This entry records a search for the thickness of a film with (110) faces at which Cs2PtBr6 (Fm-3m) has a minimum direct gap of 1.266 eV, to within 0.009 eV. All runs use PBEsol in GPAW 26.7.0. No settings other than 3.8, 7.5, 11.3 and 15 Å could be computed in this series.

The first run, at 3.8 Å, gave 1.851 eV. Because the first run was made at the extreme setting and its result was too high, the search can proceed in one direction only. The run at 11.3 Å followed and gave 1.284 eV. The change was in the right direction but insufficient, so the setting was moved further, to 15 Å. It gave 1.262 eV. The target is thus met within the tolerance, and the search concludes.